## Which biaxial strain in the (110) plane gives GeS2 (I-42d) the wanted density

Runs with HSE06 in the unnamed plane-wave code determine at which biaxial strain in the (110) plane the density of GeS2 (I-42d) equals 3.082 g/cm³, within 0.008 g/cm³. Only the settings -1.2, 0, +1.2 and +2.4 % are available for runs.

The search begins at +2.4 %, with a result of 2.989 g/cm³. Because stretching a crystal usually lowers its density, a result that is too low points to +1.2 % as the next setting. That run gives 3.028 g/cm³.

A straight line through the two latest results meets the target near -0.5 %, so the next run uses 0 % and returns 3.068 g/cm³. Continuing in the same direction, we run at -1.2 %, which returns 3.107 g/cm³. Both neighbouring settings, -1.2 % and 0 %, miss the tolerance, although their results lie on either side of the target of 3.082 g/cm³. Of the two, 0 % is closer, with 3.068 g/cm³. A linear estimate puts the target at about -0.4 %.